At which share of Zn replaced by Cd does Zn2BeTe3 (Imm2) attain a band gap of 1.779 eV (tolerance 0.030 eV)? This is addressed with PBE calculations performed in GPAW 26.7.0 with local orbitals. All structures had been relaxed with PBEsol prior to these calculations. Calculations are available only at the following settings: 0, 25, 50, 75 and 100 %.

The first run, at 75 %, gives 1.449 eV. The value falls short of the target, and the direction of change is not yet known. A run at 50 % gives 1.643 eV. A straight line through the last two runs reaches the target at about 32 %. The nearest available setting, 25 %, gives 1.763 eV. As this is within tolerance of the target value, no further runs are needed.